In this example we search for a value of the biaxial strain in the (0001) plane. At that value, the minimum direct gap of LuYO3 (P3m1) should be 3.947 eV, give or take 0.004 eV. We use LDA (VWN) in FLEUR MaX-R8.1 for every run. The structures used here were not relaxed with the same method. They were relaxed beforehand with PBE. Keep in mind that only a few settings are available. They are 0, +1.2, +2.4 and +3.6 %.

First we try 0 %. We obtain 4.039 eV. The first run sat at one end of the range of settings, and its result came out too high. That leaves settings on one side only. The next run, at +1.2 %, gives 4.000 eV. Let us use a straight line through the last two results. It suggests about +2.8 %. The closest setting we can run is +2.4 %. The result there is 3.969 eV. The last two runs define a straight line. That line hits the target near +3.3 %. We run at +3.6 %, the nearest setting, and obtain 3.949 eV. This result is within the tolerance. No more runs are needed.